Which pressure brings AlGaInN3 (Cmc2_1) to the set band gap

Goal: find the pressure at which the band gap of AlGaInN3 (Cmc2_1) reaches 1.49 eV, within 0.01 eV. Calculations with PBEsol in Quantum ESPRESSO answer this. We can run at 0, 2.5, 5 and 10 GPa, nothing in between.

First run at 0 GPa gives 1.37 eV. The first run used an extreme setting and gave a value that is too low, so only settings on one side remain. Next is 2.5 GPa, which gives 1.43 eV.

By a straight line through the last two points, the target lies at about 5.0 GPa. The run at 5 GPa, the closest setting available, gives 1.49 eV. Target reached within the tolerance after three runs, so no further runs are needed.